### Finding the strain along [0001] under uniaxial stress that gives AlGaSbAs (P3m1) a chosen transverse strain

At what strain along [0001] under uniaxial stress is the transverse strain of AlGaSbAs (P3m1) equal to −0.12 %, within 0.03 %? PBE calculations in GPAW give the answer. Runs are possible only at the following settings: -1.6, -0.8, +0.8 and +1.6 %.

The first run, at −1.6 %, gives 0.29 %.

The current value is too high. It is known that a crystal that is stretched in one direction usually shrinks across it. This points to −0.8 %, and the run there gives 0.14 %.

A straight line through the last two runs reaches the target at about +0.59 %. The nearest available setting is +0.8 %, which gives −0.14 %.

That result is close enough to −0.12 %. The search stops after three runs.